Which of 14 crystals of three elements has a maximum zone-centre phonon frequency without LO shift of 216.4 cm⁻¹, within 20.0 cm⁻¹? To find out, we calculate the maximum zone-centre phonon frequency without LO shift with PBEsol in VASP 6.6.1, one candidate at a time.

For each candidate, the mean nearest-neighbour distance is known from previous calculations. These values are collected here.

```
candidate,mean nearest-neighbour distance (Å)
Mg7ZnO8 (Cmmm),2.096
Ta2SO4 (C2/m),1.971
Sc2GeTe (R-3m),2.768
HfTi2N3 (P-3m1),2.143
ZnSnP2 (P-4m2),2.399
Hf2AlSi2 (Immm),2.546
Sr2PdSe3 (Immm),2.661
Hf3VN4 (P4/mmm),2.149
LiAg7O4 (C2/m),1.973
NiPt2Ru (P4/mmm),2.670
LiScTe2 (R-3m),2.915
YAl2N3 (P3m1),1.948
Li2MgPb (Heusler),2.913
MgCdAg2 (Heusler),2.852
```

For crystals of three elements, earlier results show that the mean nearest-neighbour distance and the maximum zone-centre phonon frequency without LO shift mostly move in opposite directions, so that a larger mean nearest-neighbour distance goes with a lower maximum zone-centre phonon frequency without LO shift. We used this trend to pick the next candidate.

We begin the search with Hf3VN4 and obtain a maximum zone-centre phonon frequency without LO shift of 690.6 cm⁻¹. That lies above the target, so we move to MgCdAg2, which has a larger mean nearest-neighbour distance of 2.852 Å. The calculation gives 215.9 cm⁻¹. This crystal is therefore the one we set out to find, with 216.4 cm⁻¹ as the target, and no further candidates needed checking.